The question here is which of 13 crystals of space group P6_3/mmc has a maximum zone-centre phonon frequency without LO shift of 291 cm⁻¹, within 40 cm⁻¹. The maximum zone-centre phonon frequency without LO shift is calculated with PBE in CP2K, one candidate at a time. Earlier calculations give the mean nearest-neighbour distance for every candidate, as listed in the following table.

```
candidate  mean nearest-neighbour distance (Å)
Ba3BiP                                  3.2594
GaCuO2                                  1.9216
ScInO3                                  2.1061
ScN                                     2.1507
C                                       1.5446
La2Ge                                   3.2433
GaInO3                                  2.0241
La2Pb                                   3.4006
Hf2SN2                                  2.2502
MoN2                                    1.6254
Pt2Si3                                  2.4773
Hf2S                                    2.6273
P2Te                                    2.3487
```

The choice is guided by a trend seen in earlier results for crystals of space group P6_3/mmc: a larger mean nearest-neighbour distance mostly comes with a lower maximum zone-centre phonon frequency without LO shift.

The search opens with La2Pb, whose maximum zone-centre phonon frequency without LO shift is 108 cm⁻¹. That falls short, so a crystal with a smaller mean nearest-neighbour distance is next. For La2Ge, with a mean nearest-neighbour distance of 3.2433 Å, we find 142 cm⁻¹. A linear estimate from the last two results suggests a mean nearest-neighbour distance near 2.5540 Å. The closest remaining candidate is Hf2S, at 2.6273 Å, which yields 310 cm⁻¹. It matches the target of 291 cm⁻¹, and the search stops with this crystal.